**Finding the biaxial strain in the (001) plane that gives HfTiO4 (P2/c) a desired mean nearest-neighbour distance**

Here the question is at which biaxial strain in the (001) plane the mean nearest-neighbour distance of HfTiO4 (P2/c) comes to 1.9438 Å (within 0.0004 Å). Calculations with PBE in the unnamed code provide the answer. Runs are available at -0.8, 0, +0.8 and +1.6 % and at no other settings.

The first run, at 0 %, gives 1.9411 Å. The value so far is too low. Since stretching a crystal usually moves its atoms apart, the next run moved to +1.6 %, which gave 1.9462 Å. The linear estimate based on the last two runs is about +0.85 %. Running at +0.8 %, the nearest setting on offer, gives 1.9438 Å. This is within the tolerance of the target value, so the search ends here after three runs.